The aim is to find the biaxial strain in the (0001) plane at which Pt3Se2S4 (P-3m1) has a density of 8.012 g/cm³, within 0.004 g/cm³. Each run is an rVV10 calculation in the unnamed code. No settings other than -1.5, 0, +1.5 and +3 % can be run.

Starting at +1.5 % gives 7.979 g/cm³. Stretching a crystal usually lowers its density. With the value too low, 0 % is the next setting, and it yields 8.014 g/cm³. This is within the tolerance, and the search ends after two runs. By interpolation, the setting for exactly 8.012 g/cm³ is about +0.09 %.